Among 11 crystals of space group P-3m1, one with a maximum zone-centre phonon frequency without LO shift of 193.64 cm⁻¹ to within 20.00 cm⁻¹ is sought. Candidates are calculated one after another, using PET-OMat-S in UPET 0.3.1.

The mean atomic mass of each candidate is already known and is listed below.

```
candidate  mean atomic mass (u)
Ti3Al2Mo                     49
Al3NiCu2                     44
TiAl2Co3                     46
Hf2NbCN2                     82
MgBe2N2                      14
MgBe2P2                      21
FeNi2Pt                      92
CaCd2Sb2                    102
PdPt2Sn6                    134
Zr7WN8                       58
Ti2NbN3                      38
```

For crystals of space group P-3m1, earlier results indicate that the maximum zone-centre phonon frequency without LO shift is mostly lower where the mean atomic mass is higher. This trend is used to select the next candidate. The search begins with Ti3Al2Mo, which gives 353.96 cm⁻¹. The result is too high. The next candidate therefore has a higher mean atomic mass: FeNi2Pt, at 92 u, which gives 292.25 cm⁻¹. This is above the target, so a crystal with a higher mean atomic mass is taken next: CaCd2Sb2, with a mean atomic mass of 102 u. It gives 155.89 cm⁻¹. The search ends without a match. Given the results so far and the rule that guided the search, the wanted crystal should have a mean atomic mass between 92 u and 102 u, yet none of the untried candidates falls in that interval. The closest result was that of CaCd2Sb2, at 155.89 cm⁻¹.